To answer at which strain along [1-100] under uniaxial stress the density of BiSbTe3 (R-3m) reaches 7.252 g/cm³ within 0.005 g/cm³, runs with PBE+D3(BJ) in VASP are carried out. Only the settings -1.5, 0, +1.5 and +3 % were available for the runs.

Starting at 0 %, the calculation gives 7.287 g/cm³. It is known that stretching a crystal usually lowers its density. With the present value too high, the next run therefore uses +3 %, which yields 7.216 g/cm³.

A straight line through the last two runs reaches the target at about +1.5 %. The nearest available setting is +1.5 %, and it gives 7.251 g/cm³. This is within the tolerance, so the search ends here.